Which of 14 crystals of space group Pm-3m has an effective electron mass of 0.46 mₑ, within 0.01 mₑ? Candidates are calculated one at a time with PBEsol in VASP 6.6.1.

Earlier calculations give the minimum direct gap of each candidate:

```
candidate  minimum direct gap (eV)
Rb3BrO                         0.4
Ba3GeSe4                       1.3
Li8S3O                         2.9
Ba3GeS4                        1.4
Ba3GeO4                        1.5
Ba3GeTe4                       1.0
Ca3ZnO4                        1.2
Mg3H3N                         3.5
Ca3AsN                         0.6
Mg3BiH3                        1.4
Ca3SbCl3                       1.6
Na4Br3Cl                       4.3
Li4Br3Cl                       5.3
Ba3PbS4                        1.7
```

Among crystals of space group Pm-3m, earlier results show that a larger minimum direct gap mostly goes with a larger effective electron mass. This guides the choice of candidates. Starting with Ba3GeO4, the result is 0.33 mₑ. The result lies below the target, so the search moves to a larger minimum direct gap. Mg3H3N, at 3.5 eV, gives 0.45 mₑ. This crystal is the one sought, and the search ends.